Calculations with PET-OMat-S in UPET are carried out at several settings of biaxial strain in the (001) plane in order to determine where the volume per atom of CoNiPdRu (Pmmm) reaches 12.629 Å³, within 0.040 Å³. Calculations are available only at the following settings: -3, -1.5, 0, +1.5 and +3 %.

At 0 %, the starting point, the calculation returns 12.833 Å³.

At this stage the result is too high. It is known that stretching a crystal usually gives it more volume. The search therefore moves to -1.5 %, where the calculated value is 12.647 Å³.

The deviation from 12.629 Å³ is within the tolerance. The search is therefore complete after two runs.